Which of 13 crystals that contain sulfur has a band gap of 2.9 eV within 0.1 eV? Candidates are calculated one after the other with SCAN+rVV10 in VASP.

Values of mean nearest-neighbour distance for each candidate, from earlier calculations, are listed below.

| candidate | structure | mean nearest-neighbour distance (Å) |
|---|---|---|
| PbS2 | I4/mcm | 2.40 |
| HgPb5Se2S4 | P-6m2 | 2.82 |
| MgCu2SiSe3S | Cm | 2.27 |
| WS2 | R3m | 2.40 |
| GeS | P3m1 | 2.41 |
| Zn3HgS4 | P-43m | 2.35 |
| Cd2HgSeS2 | Imm2 | 2.55 |
| Be2SeS | P-4m2 | 2.15 |
| CdS | rock salt | 2.72 |
| ZrHfS4 | P2/m | 2.54 |
| Ga2S3 | Cc | 2.24 |
| Cd4TeS3 | P-43m | 2.59 |
| Hg2SeS | P-4m2 | 2.58 |

Earlier results for crystals that contain sulfur show that those with a larger mean nearest-neighbour distance mostly have a smaller band gap. This guides the choice of candidates. Starting with Hg2SeS, the result is 0.0 eV. Below target. Next is Be2SeS, with a smaller mean nearest-neighbour distance (2.15 Å). Result: 2.9 eV. This meets the target of 2.9 eV, so the search ends with this crystal after two runs.